The aim is to establish, by optB88-vdW calculations in CP2K 2026.2, the pressure at which the mean nearest-neighbour distance of ScPdSb (half-Heusler) equals 2.722 Å to within 0.002 Å. Runs are limited to 0, 1.5, 3 and 6 GPa, and no intermediate settings are available.

Starting at 0 GPa, the value obtained is 2.772 Å. Because pressure usually brings the atoms closer together, a value that is too high points towards 1.5 GPa. That setting is run next and yields 2.759 Å. Drawing a straight line through the two most recent results puts the target near 5.8 GPa. At 6 GPa, the closest available setting, the result is 2.723 Å. That is close enough to the target, and the search stops at this point.